### Matching a required effective electron mass within a set of crystals of 5 elements

Among 14 crystals of 5 elements, I look for an effective electron mass of 0.420 mₑ within 0.030 mₑ. Each candidate is calculated in turn with LDA in CP2K. Earlier calculations give the minimum direct gap for each candidate, as summarised below.

```
candidate            minimum direct gap (eV)
YAl2Ga2InP6 (Cm)                        1.19
KCdCClO3 (P-6m2)                        1.39
ScInSiSnO7 (P1)                         3.05
MgCu2SiSe2S2 (Fmm2)                     1.15
MgAlGa3CdS8 (R3m)                       1.47
YAl2Ga2InSb6 (Cm)                       0.36
ScTiInSiO7 (P1)                         3.43
Al4Ga2As4PN (C222)                      0.39
KCdHCO3 (P-6m2)                         1.25
ScInSiGeO7 (P1)                         3.35
KCdCO3F (P-6m2)                         1.84
LaYScAlO6 (R3)                          4.39
AlGa2In3Se3S3 (Cm)                      0.63
YMgGaSnN4 (Pm)                          1.04
```

Since earlier results for crystals of 5 elements mostly pair a larger minimum direct gap with a larger effective electron mass, I use the minimum direct gap to pick which candidate to try.

I begin with KCdCClO3 and find an effective electron mass of 0.327 mₑ. Since the value is too low, the next candidate should have a larger minimum direct gap. I take KCdCO3F (1.84 eV), which yields 0.405 mₑ. This crystal is the one sought, as its value is close enough to 0.420 mₑ to meet the tolerance.